For Mn2As3P2Cl3 (P31m), the share of Cl replaced by Br is changed until the volume per atom is 22.15 Å³, within 0.07 Å³. All runs are done with rev-vdW-DF2 in VASP. Only the values 0, 33.3, 66.7 and 100 % can be sampled in the calculations.

We start at 0 %. The result is 21.10 Å³. Run one used the outermost setting, and the value came out too low. The remaining settings are all on one side. The search moved to 66.7 %. This run gave 22.11 Å³. This meets the target of 22.15 Å³ within the tolerance. The search ends.